# Matching a chosen elastic constant C12 within crystals that contain indium

This search goes through 8 crystals that contain indium one at a time, calculating the elastic constant C12 with LDA in the unnamed plane-wave code, until one reaches 39 GPa within 3 GPa.

The formation energy of each candidate is known from earlier calculations:

```
candidate  structure  formation energy (eV/atom)
Y3InN4         Pm-3m                       -1.50
Sc3InN4        Pm-3m                       -1.66
Sc3In2N5        R-3m                       -1.34
Y2ScInN4        R-3m                       -1.56
In4SbAs3       P-43m                       -0.15
In4SbP3        P-43m                       -0.14
ScInN2          P3m1                       -1.06
In4Sb3P        P-43m                       -0.08
```

For crystals that contain indium, earlier data show a lower elastic constant C12 mostly accompanying a higher formation energy. That trend informs which candidate comes next. A first run on Y2ScInN4 returns an elastic constant C12 of 115 GPa. Too high. Moving to a higher formation energy, we try In4SbAs3 (-0.15 eV/atom), which gives 45 GPa. As the result is above the target, the next candidate should have a higher formation energy. In4Sb3P, at -0.08 eV/atom, comes out at 41 GPa. This is the crystal we were looking for, so the search stops here.